# Finding the biaxial strain in the (11-20) plane that gives GeSiC2 (R3m) the wanted volume per atom

Calculations with PBEsol in VASP 6.6.1 were used to determine the biaxial strain in the (11-20) plane for which GeSiC2 (R3m) reaches a volume per atom of 11.24 Å³, within 0.02 Å³. Calculations are available only at -1, -0.5, 0, +0.5 and +1 %, so the answer is limited to these settings.

Starting at 0 %, we obtain 11.11 Å³.
Given that stretching a crystal usually gives it more volume, a value that is too low points toward +1 %, and the run there gave 11.30 Å³.
A straight line through the last two runs reaches the target at about +0.68 %. The nearest available setting is +0.5 %, which gives 11.20 Å³.
None of the available settings gives a result within the tolerance of the target. The target, 11.24 Å³, sits between the results at the adjacent settings +0.5 % and +1 %. The closer one is +0.5 %, at 11.20 Å³, and linear interpolation places the target at roughly +0.70 %.